### Screening crystals of space group P3m1 that contain phosphorus for a set value of density

Candidates from a set of 12 crystals of space group P3m1 that contain phosphorus are calculated in turn, with SevenNet-0 in SevenNet, until one has a density within 0.1 g/cm³ of 4.8 g/cm³. Known values of mean atomic mass for the candidates are listed below.

\begin{tabular}{lr}
\hline
candidate & mean atomic mass (u) \\
\hline
TaWMoP3 & 92.28 \\
In3SbAsP & 95.35 \\
AlGa2P3 & 43.23 \\
GaBP2 & 35.62 \\
Ga4As3P & 66.83 \\
GaAlP2 & 39.66 \\
In2AsP & 83.88 \\
Al2GaP3 & 36.10 \\
In3As2P & 87.55 \\
AlBiAsP & 85.46 \\
InBP2 & 46.89 \\
Ga2InP3 & 57.86 \\
\hline
\end{tabular}

Among crystals of space group P3m1 that contain phosphorus, a higher mean atomic mass has mostly gone with a higher density in earlier results. The choice of candidates follows this. Starting with In3As2P, the result is 5.1 g/cm³. Since the value is too high, the search moves to a lower mean atomic mass. In2AsP, with 83.88 u, gives 5.0 g/cm³. To bring the value down, a candidate with a lower mean atomic mass is taken: Ga4As3P, at 66.83 u. The result is 4.8 g/cm³. The target was 4.8 g/cm³. This crystal meets it within the tolerance, so the search stops here.